The strain along [0001] under uniaxial stress giving a uniaxial stress of −3.13 GPa ± 0.30 GPa for Ga2In2AsN3 (P3m1) is sought. Runs are made with r2SCAN in VASP. Only the settings -1.6, -0.8, +0.8 and +1.6 % are available for calculation.

Run 1, at +0.8 %: 1.51 GPa.

Result so far: too high. It is known that more stretching needs more tensile stress. Accordingly, −0.8 % was run next and gave −1.51 GPa.

By a straight line through the two latest results, the target lies at about −1.66 %. The run at −1.6 %, nearest to it, gives −3.04 GPa.

This is within the tolerance, and the search ends.

A record of all runs, in chronological order, is given below.

| strain (%) | uniaxial stress (GPa) |
|---|---|
| 0.8 | 1.51 |
| −0.8 | −1.51 |
| −1.6 | −3.04 |